Task: find the biaxial strain in the (0001) plane at which the effective hole mass of WMoSeS3 (P3m1) reaches 0.79 mₑ within 0.01 mₑ, using LDA calculations in PySCF. All structures had been relaxed with r2SCAN+D3(BJ) first. Runs are possible only at -1.2, 0, +1.2 and +2.4 %.

At 0 %: 0.73 mₑ. Too low, and one run shows no direction, so a second run follows at +1.2 %: 0.68 mₑ. Drawing a straight line through the last two results gives roughly -1.4 %. The closest setting, -1.2 %, yields 0.79 mₑ. The target of 0.79 mₑ is met within the tolerance, and the search stops here.

Here are the runs in the order they were carried out.

| strain (%) | hole mass (mₑ) |
|---|---|
| 0 | 0.73 |
| 1.2 | 0.68 |
| -1.2 | 0.79 |